## Minimum direct gap of Ba3ZrTi2O9 (Pmm2) as a function of pressure

For Ba3ZrTi2O9 (Pmm2), the minimum direct gap is to be brought to 2.77 eV within 0.01 eV by choosing the pressure. Runs use r2SCAN in VASP 6.6.1. Before these calculations, each structure was relaxed using PBEsol. Runs are possible only at 0, 2.5, 5 and 10 GPa.

The first run, at 0 GPa, gives 2.95 eV. The first run used the setting at one end of the range, and its value was too high. Only settings on one side remain, so 2.5 GPa is next. It gives 2.93 eV.

That moved towards the target without reaching it, so the next run goes further, to 5 GPa. It gives 2.91 eV. The last step went the right way but not far enough. Next is 10 GPa, which gives 2.77 eV. This lies close enough to the target of 2.77 eV, and the search stops after four runs.

Summary of every run, earliest first.

\begin{tabular}{lr}
\hline
pressure (GPa) & minimum direct gap (eV) \\
\hline
0 & 2.95 \\
2.5 & 2.93 \\
5 & 2.91 \\
10 & 2.77 \\
\hline
\end{tabular}